Among 10 crystals that contain calcium, one with an elastic constant C44 of 27 GPa, within 1 GPa, is sought. Each candidate gets a separate r2SCAN calculation in GPAW 26.7.0. The table lists the formation energy for each candidate, taken from earlier calculations.

| candidate | structure | formation energy (eV/atom) |
|---|---|---|
| Ca2Si | antifluorite | -0.54 |
| CaPb3 | Cu3Au type | -0.42 |
| CaSn3 | Cu3Au type | -0.34 |
| CaIn3 | Cu3Au type | -0.41 |
| Ca3AsI3 | Pm-3m | -1.78 |
| Ca3AsBr3 | Pm-3m | -2.13 |
| CaMgGe | half-Heusler | -0.57 |
| CaPd2 | cubic Laves | -0.72 |
| Ca2Ge | antifluorite | -0.71 |
| Ca3AsCl3 | Pm-3m | -2.31 |

Earlier results for crystals that contain calcium show that a higher formation energy mostly goes with a higher elastic constant C44. This guides the choice. Candidate one is Ca2Ge, at 22 GPa. Too low, so the search moves to a higher formation energy and takes CaSn3 (-0.34 eV/atom), which yields 27 GPa. This is the crystal the search was looking for.